Among 13 sheets that contain sulfur, I looked for one with a minimum direct gap of 2.5 eV (within 0.1 eV), calculating candidates one by one with PBE+D3(BJ) in Quantum ESPRESSO. Earlier calculations provide the mean nearest-neighbour distance for every candidate, as shown in the following table.

```
candidate                         form  mean nearest-neighbour distance (Å)
Bi2TeSeS                  single layer                                 2.94
Bi2S3      parallel, S over a deeper S                                 2.78
GeSn3S8                       2 layers                                 2.51
Al2SeS                        3 layers                                 2.38
GaIn3S4                   single layer                                 2.46
InSbTe2S                  single layer                                 2.85
In2S3                     single layer                                 2.58
Ga2SeS                    single layer                                 2.41
LaBiS2O                       2 layers                                 2.52
GaInS2          turned 180°, S over In                                 2.45
Bi2Se2S            parallel, Se over S                                 2.87
In4Se3S                       2 layers                                 2.61
GaInSeS            parallel, Se over S                                 2.51
```

For sheets that contain sulfur, previous results indicate that the mean nearest-neighbour distance and the minimum direct gap tend to move in opposite directions: where the mean nearest-neighbour distance is larger, the minimum direct gap is mostly smaller. This informs the order of candidates.

Starting with GeSn3S8, the result is 1.2 eV.

Too low, so Al2SeS was next, as its mean nearest-neighbour distance of 2.38 Å is smaller. The result was 2.5 eV.

This crystal is accordingly the one that was being looked for, and no further candidates need to be examined.